The question is which of 11 films that contain silicon has a work function of 4.772 eV, within 0.060 eV. The work function is calculated with PBE in GPAW 26.7.0, one candidate at a time.

Earlier calculations give the mean nearest-neighbour distance of every candidate, listed below.

```
candidate           crystal structure                    film  mean nearest-neighbour distance (Å)
Zr2SiGe(010)                   P2_1/m                   7.7 Å                                 2.60
ZrTiSi2Ge2(110)                  F222                   8.8 Å                                 2.57
CaSi2(11-20)                        –  8 Å, Ca at the surface                                 2.65
TiSi3C4(11-20)                   P3m1                   4.7 Å                                 1.85
NiSi2(110)                   fluorite                   9.6 Å                                 2.33
CuSi2P3(11-20)                   P3m1                   5.6 Å                                 2.24
Zr9Si4C2(100)                       –  11 Å, C at the surface                                 2.42
W3Si4Ge2(010)                    C2/m                   9.2 Å                                 2.55
SrSi2(001)                     P4_332                   6.6 Å                                 2.64
Ta5Nb5Si3C2(11-20)                  –   8 Å, C at the surface                                 2.26
Co2NiSi6(100)                    Immm                   5.7 Å                                 2.31
```

To pick the next candidate, it helps that earlier results for films that contain silicon show the work function mostly falling as the mean nearest-neighbour distance rises: a larger mean nearest-neighbour distance tends to mean a smaller work function.

For Zr2SiGe(010), the first candidate, the calculation gives 3.531 eV. To bring the value up, CuSi2P3(11-20) is next, as its mean nearest-neighbour distance is smaller (2.24 Å). The result is 5.130 eV. A straight line through the last two results puts the target at a mean nearest-neighbour distance of about 2.32 Å. Of those left, Co2NiSi6(100) comes nearest (2.31 Å), and it gives 4.883 eV. The last two results, joined by a straight line, reach the target at a mean nearest-neighbour distance of about 2.34 Å. So next is NiSi2(110), with 2.33 Å, giving 4.756 eV. With that, the search is over, since this crystal meets the target within tolerance.